# Controlling the volume per atom of SrTiO3 (cubic perovskite) with the pressure: a worked exercise

The volume per atom of SrTiO3 (cubic perovskite) depends on the pressure. We look for the pressure at which it equals 11.2 Å³, within 0.1 Å³. All runs use rigid-ion Morse in LAMMPS. Runs are possible only at the settings 0, 4, 8, 12 and 16 GPa.

The first run is at 0 GPa. It gives 12.1 Å³.

Physics helps here: pressure lowers the volume per atom. The current value is too high. So we move to 8 GPa. Its result is 11.6 Å³.

We draw a straight line through the last two results. It meets the target near 14.4 GPa. We run at 16 GPa, the closest setting, and get 11.2 Å³.

The value matches the target within the tolerance. The search is complete after three runs.